## Selecting one of the crystals that contain cadmium by its band gap

This memo covers a search through 11 crystals that contain cadmium for a band gap of 0.94 eV, with a tolerance of 0.06 eV. I run optB88-vdW calculations in Quantum ESPRESSO 7.5 on one candidate at a time. The crystal structures were relaxed beforehand with r2SCAN. Known values of the mean atomic mass for all candidates:

```
candidate	structure	mean atomic mass (u)
Zn2CdTe3	Cmc2_1	104.33
CdHg2TeSeS	Imm2	125.37
Cd2HgTe2Se	P3m1	126.60
CdCN2	R-3m	38.11
BeCd4Se5	I-4	85.35
Cd2HgTeSeS	C2	110.67
Zn2CdS3	Cmc2_1	56.56
CdTe	rock salt	120.00
Cd3TeSeS	Imm2	95.98
Cd2Sn2TeSe2S	Pmm2	97.48
Mg3Zn3Cd2O8	Cm	38.87
```

Earlier results for crystals that contain cadmium show that those with a higher mean atomic mass mostly have a smaller band gap. This relation guides the choice among the candidates. For Cd2HgTe2Se, the first candidate, I get 0.00 eV. Below the target, so next comes BeCd4Se5, whose mean atomic mass is lower at 85.35 u. It gives 0.88 eV. That matches the target of 0.94 eV, and the search ends after two runs.